This search looks for the share of P replaced by Sb that gives AlP (zinc blende) a mean nearest-neighbour distance of 2.353 Å ± 0.020 Å. The runs are made with MACE-MPA-0+D3(BJ) in MACE. Runs are possible only at 0, 33.3, 50, 83.3 and 100 %.

The first run, at 100 %, gives 2.659 Å.

The first run used an end setting. Its result is too high. So the remaining candidates all lie on one side. The run at 83.3 % comes next. It yields 2.526 Å.

A straight line through the last two runs reaches the target near 62 %. The nearest available setting is 50 %, which gives 2.426 Å.

The linear estimate from the last two runs is about 26 %. The next run uses the nearest available setting, 33.3 %, and gives 2.402 Å.

The step helped but did not reach the target. A further step to 0 % gives 2.356 Å.

This lies within the tolerance. The search ends after five runs.